At which share of Ge replaced by As does the volume per atom of Ge (Pm-3m) reach 20.22 Å³, within 0.02 Å³? We answer this with PBE calculations in GPAW. The calculations cover only the settings 0, 50, 75 and 100 %.

At 100 %, the starting point, the calculation yields 20.37 Å³. An extreme setting starts the search, and its result exceeds the target. This leaves candidates on one side only. Among them, 75 % comes next and gives 20.21 Å³. This meets the target 20.22 Å³ within the tolerance and ends the search after two runs. Interpolation places the setting for exactly 20.22 Å³ at about 76.6 %.